Problem: find the strain along [001] under uniaxial stress for which the calculated uniaxial stress of Cu2O (Pn-3m) lies within 0.050 GPa of -0.228 GPa. Method: MACE-MPA-0+D3(BJ), in MACE 0.3.16. Only the following settings are available for runs: -1.5, -0.75, +0.75 and +1.5 %.

The run at +0.75 % comes first and gives 0.230 GPa. Our current result is too high. We know that more stretching needs more tensile stress, and this tells us to move to -1.5 %. There the value is -0.453 GPa.

If the value changes linearly, the target lies at about -0.76 %. So we take -0.75 %, the nearest setting, and find -0.229 GPa. With -0.229 GPa at -0.75 %, the target is met. In total we needed three runs.